A search over the biaxial strain in the (001) plane for the density of Ga5Sb2As3 (Cm)

Using PBE as run in GPAW, calculations are performed for Ga5Sb2As3 (Cm) at several values of the biaxial strain in the (001) plane until its density lies within 0.008 g/cm³ of 5.268 g/cm³. Only the settings -2.25, -1.5, -0.75 and 0 % are available for the runs.

At -0.75 %, the first run gives a value of 5.215 g/cm³. So far the value is too low. Since stretching a crystal usually lowers its density, the next setting should lie on the side that corrects this, and -2.25 % was chosen. It gave 5.317 g/cm³. By a linear estimate from the two most recent runs, the target lies at about -1.53 %. The calculation at the nearest available setting, -1.5 %, gives 5.266 g/cm³. This is close enough to the target to end the search, which took three runs in total.